There are 16 crystals that contain gallium to choose from, and the one wanted has a formation energy of -0.49 eV/atom, to within 0.08 eV/atom. Its formation energy is found by calculations with MACE-MPA-0 in MACE, done for one candidate after another.

Earlier calculations give the mean nearest-neighbour distance for every candidate, as shown in the following table.

| candidate | mean nearest-neighbour distance (Å) |
|---|---|
| ZnAlGa3CdO8 (R3m) | 1.9848 |
| MgMn2GaNi4 (R-3m) | 2.5130 |
| GaHO2 (Pnnm) | 1.4116 |
| ScGaO3 (R32) | 2.0114 |
| Li2GaInO4 (P-3m1) | 1.8796 |
| GaInCu2Pd2 (P-6m2) | 2.5850 |
| AlGa3Sb4 (Amm2) | 2.6843 |
| Ga2In2SbAs2P (Pm) | 2.5365 |
| TaGa (P4/mmm) | 2.8318 |
| GaIn5As5N (P3m1) | 2.5303 |
| AlGa5N6 (R3) | 1.9386 |
| LaGaInNi (Cmmm) | 2.6840 |
| Ga6AsN5 (P3m1) | 2.0054 |
| GaIn2Te3 (C2/m) | 3.0589 |
| Al2GaPt2 (P3m1) | 2.5311 |
| AlGa2N3 (C2/c) | 2.0747 |

For crystals that contain gallium, previous calculations suggest that a larger mean nearest-neighbour distance usually goes together with a higher formation energy. The search made use of this trend.

1. Starting with ZnAlGa3CdO8, the formation energy comes out as -2.05 eV/atom.
2. This is too low, so the next candidate has a larger mean nearest-neighbour distance: TaGa, with 2.8318 Å. It gives -0.13 eV/atom.
3. A straight line through the two latest results points to a mean nearest-neighbour distance near 2.6730 Å. The remaining candidate closest to this is LaGaInNi (2.6840 Å). The calculation yields -0.53 eV/atom.

With this value inside the tolerance, this crystal is the one that was looked for.